Runs with PBE in Quantum ESPRESSO 7.5 are used to find the pressure at which Co3O4 (Fd-3m) has a density of 6.120 g/cm³, to within 0.009 g/cm³. Calculations are available only at the following settings: 0, 1.5, 3 and 4.5 GPa.

The search begins at 3 GPa, which gives 6.099 g/cm³. As the result to date is too low, and because pressure raises the density, the search moves to 4.5 GPa. This gives 6.142 g/cm³. The target of 6.120 g/cm³ is bracketed by the neighbouring settings 3 GPa and 4.5 GPa, but neither result lies within the tolerance. The closest is 3 GPa, which gives 6.099 g/cm³. A linear interpolation between the two results suggests that the target would be reached at around 3.7 GPa. No setting is therefore selected.